Tuning the density of MnTe (NiAs type) by biaxial strain in the (0001) plane

To see at which biaxial strain in the (0001) plane MnTe (NiAs type) attains a density of 7.226 g/cm³, within 0.020 g/cm³, we run a sequence of calculations with PBEsol in VASP 6.6.1. We should keep in mind that runs can only be made at the following settings: -2, -1, 0, +1 and +2 %.

At 0 %, the starting point, the result is 7.050 g/cm³. The value so far is too low. Since stretching a crystal usually lowers its density, the next setting should lie on the side this indicates, and so we take -1 %, which gives 7.132 g/cm³.

A straight line through the last two runs reaches the target at about -2.1 %. The nearest available setting is -2 %, and it gives 7.220 g/cm³. That meets the tolerance, and we can stop after three runs.